Search among crystals that contain nickel for a specified value of the Debye temperature

Calculations with MACE-MPA-0 in MACE are used to find, among 14 crystals that contain nickel, a crystal whose Debye temperature equals 208.1 K to within 10.0 K. Only one candidate is calculated at a time. The following table lists the volume per atom of the candidates as determined in earlier calculations.

| candidate | volume per atom (Å³) |
|---|---|
| Al6Ni5Rh (P4/mmm) | 12.275 |
| SrNiWAs2 (I-4m2) | 20.348 |
| Ni3PdSi4 (Pm) | 12.758 |
| NiW3 (Cu3Au type) | 14.611 |
| NiCu6 (C2/m) | 11.851 |
| MnFe2Ni5 (C222) | 11.463 |
| Mn2Ni3Rh3 (P-4m2) | 12.873 |
| NiRuGe4 (R-3m) | 16.571 |
| Fe2Ni9Pd (Cmmm) | 11.501 |
| ZnNiSe2 (R-3m) | 17.567 |
| MnCoNiPd (Pmm2) | 12.911 |
| In3NiAg (P3m1) | 20.647 |
| In2Ni3Sn (P-6m2) | 17.532 |
| MgNi2Sn (Heusler) | 14.649 |

For crystals that contain nickel, a larger volume per atom has been found in earlier results to go mostly with a lower Debye temperature, and the selection was guided accordingly. The search is started with NiRuGe4, which gives 247.4 K. With the result above the target, ZnNiSe2 is selected next for its larger volume per atom of 17.567 Å³. This yields 281.4 K. The rule of thumb is not followed by ZnNiSe2, whose result moved away from the target. Factors other than the volume per atom therefore play a role, and the search is continued. A crystal with a larger volume per atom is required because the result lies above the target. SrNiWAs2, with a volume per atom of 20.348 Å³, is calculated next and gives 214.9 K. The target is met by SrNiWAs2, which gives 214.9 K. In total, three runs were required.